To find an ionisation energy of 4.661 eV within 0.040 eV among 11 films with (100) faces, we calculated the candidates one at a time with PBE in VASP. The structures used here come from an earlier relaxation with r2SCAN.

Earlier calculations have already provided the band gap for all candidates. They are:

```
candidate        crystal structure             film  band gap (eV)
Sc2GaN3(100)                Cmc2_1           16.1 Å           1.04
Mg4ZnO5(100)                  C2/m           17.2 Å           0.26
Si5Ge(100)                    Imm2  3.9 Å, H-capped           2.09
Al2GaAs3(100)                 Imm2           12.1 Å           1.03
Si2Ge3Sn(100)                I-4m2  8.1 Å, H-capped           0.84
MgHg2Te3(100)                I-4m2            4.6 Å           1.47
LaTaSiGeO8(100)              I-4m2           10.4 Å           2.60
AlIn2As3(100)                I-4m2            6.3 Å           0.37
PbSbS2Br(100)                 C2/m            6.8 Å           0.37
In3SbAsP(100)                 Imm2            8.7 Å           0.62
GaAlN2(100)                  P-4m2            4.7 Å           1.35
```

In earlier results for films with (100) faces, the ones with a larger band gap have mostly had a higher ionisation energy too. We use this to pick the next candidate.

The search begins with Si5Ge(100), at 5.055 eV. The result is above the target, so the next candidate should have a smaller band gap. MgHg2Te3(100), with 1.47 eV, comes out at 5.265 eV. The rule of thumb fails for MgHg2Te3(100), whose result is further from the target. So the band gap alone isn't enough, and the search continues. Since that is too high, we pick Al2GaAs3(100), whose band gap is smaller at 1.03 eV. Its result is 5.177 eV. Too high. We move to a smaller band gap and try In3SbAsP(100) (0.62 eV), which gives 4.663 eV. With 4.663 eV, In3SbAsP(100) reaches the target. It took four runs.